## Adjusting pressure to reach a set minimum direct gap for MgZnO2 (P3m1)

At which pressure does the minimum direct gap of MgZnO2 (P3m1) reach 3.80 eV, within 0.03 eV? This is answered with HSE06@PBE calculations in GPAW. Structures used here come from an earlier relaxation with PBEsol. Calculations can be carried out only at the following settings: 0, 4, 8 and 16 GPa.

The search starts at 0 GPa, which gives 3.58 eV. Because the opening run used the extreme setting and fell short of the target, the remaining options all lie on one side of it. Next in line is 8 GPa, with a result of 3.79 eV. The search is complete, since this value is within the tolerance.